Finding the pressure that gives HfGeO4 (P-4m2) a chosen lattice parameter a

We want to find the pressure at which HfGeO4 (P-4m2) has a lattice parameter a of 3.4060 Å, give or take 0.0060 Å. To get there we run PBE calculations in the unnamed code. Keep in mind that runs are possible only at 0, 4, 8 and 16 GPa, and at no other setting.

First we try 16 GPa. The result is 3.3902 Å. The result is too low. It helps to recall that pressure usually shortens the lattice parameters. Following that, we try 8 GPa, which gives 3.4211 Å. So the search ends without a setting that works. The results for 8 GPa and 16 GPa sit on either side of 3.4060 Å, and each is outside the tolerance. Of the two, 8 GPa comes closest, with 3.4211 Å. Drawing a straight line between them, we would reach the target at roughly 11.9 GPa.